Reaching a chosen minimum direct gap in Cu2Se (Pn-3m) by adjusting the pressure

This work finds, by PBEsol+D3 calculations with SIESTA 5.4.2, the pressure for which the minimum direct gap of Cu2Se (Pn-3m) equals 1.63 eV to within 0.01 eV. Within this study, simulations are restricted to 0, 1.5, 3 and 4.5 GPa.

Initially, at 0 GPa, the value is 1.72 eV.
Here the first setting, taken from one end of the range, gave too high a result. Consequently, the search moves to 3 GPa, which gives 1.62 eV.
This lies within the tolerance of the target, so the search ends after two runs.
Exactly 1.63 eV corresponds, by interpolation, to roughly 2.70 GPa.